Among 10 crystals of space group Im-3m, we look for a maximum atomic spin moment of 0.86 μB, within 0.10 μB. The maximum atomic spin moment of each candidate is calculated in turn, with PBE in FLEUR MaX-R8.1. The crystal structures were relaxed beforehand with a different method, PBEsol.

Before starting, it helps to look at what is already known. The density of states near the Fermi level of each candidate has been calculated before and is given below.

| candidate | DOS within 0.2 eV of the Fermi level (states/eV per atom) |
|---|---|
| Ti4Al3Ru | 1.3 |
| Mn3AlCo4 | 0.6 |
| Fe7Ru | 1.0 |
| Co7Ru | 1.4 |
| Fe7Co | 0.8 |
| Mn3AlNi4 | 0.8 |
| Ni7Ru | 1.7 |
| Mn3AlIr4 | 0.6 |
| FeMo7 | 0.7 |
| Ti3Ru5 | 0.9 |

For crystals of space group Im-3m, earlier results give a useful rule: the density of states near the Fermi level and the maximum atomic spin moment mostly move in opposite directions, so a higher density of states near the Fermi level points to a smaller maximum atomic spin moment. We let this guide the search. We begin with Mn3AlIr4, which gives 3.30 μB. The result is above the target, so the next candidate should have a higher density of states near the Fermi level. We take Co7Ru, whose density of states near the Fermi level is 1.4 states/eV per atom, and get 1.87 μB. Since we are above the target, we move to a higher density of states near the Fermi level. The candidate is Ni7Ru (1.7 states/eV per atom), and it gives 0.86 μB. This crystal meets the target of 0.86 μB within the tolerance, so it is the one we were looking for. The search took three runs.